This section looks among 14 crystals with the half-Heusler structure that contain germanium for one whose elastic constant C44 lies within 3.0 GPa of 49.2 GPa. Each candidate was calculated in turn with PET-OMat-S in UPET. For each candidate, the formation energy was already available from earlier calculations. These values are as follows.

```json
[
  {"candidate": "HfPtGe", "formation energy (eV/atom)": -0.97},
  {"candidate": "ZrNiGe", "formation energy (eV/atom)": -0.77},
  {"candidate": "CaMgGe", "formation energy (eV/atom)": -0.49},
  {"candidate": "CoPtGe", "formation energy (eV/atom)": -0.19},
  {"candidate": "ZrPdGe", "formation energy (eV/atom)": -0.78},
  {"candidate": "TiPdGe", "formation energy (eV/atom)": -0.62},
  {"candidate": "ZrPtGe", "formation energy (eV/atom)": -1.01},
  {"candidate": "PtIrGe", "formation energy (eV/atom)": -0.27},
  {"candidate": "PdRuGe", "formation energy (eV/atom)": -0.13},
  {"candidate": "ScAuGe", "formation energy (eV/atom)": -0.71},
  {"candidate": "BaSrGe", "formation energy (eV/atom)": -0.48},
  {"candidate": "TiNiGe", "formation energy (eV/atom)": -0.67},
  {"candidate": "HfNiGe", "formation energy (eV/atom)": -0.74},
  {"candidate": "HfPdGe", "formation energy (eV/atom)": -0.72}
]
```

Earlier results show a tendency among crystals with the half-Heusler structure that contain germanium: a higher formation energy mostly goes with a lower elastic constant C44. This served as a guide for the choice.

A first calculation for ScAuGe gave 54.1 GPa. This is too high, so I turned to a crystal with a higher formation energy: TiPdGe, whose formation energy is −0.62 eV/atom. It gave 75.6 GPa. The result for TiPdGe moved away from the target, against the rule of thumb, so the formation energy is not all that counts. As the result was above the target, the next candidate needed a higher formation energy. PtIrGe, with −0.27 eV/atom, gave 48.3 GPa. That places the crystal within the tolerance, and the search among the candidates ended there.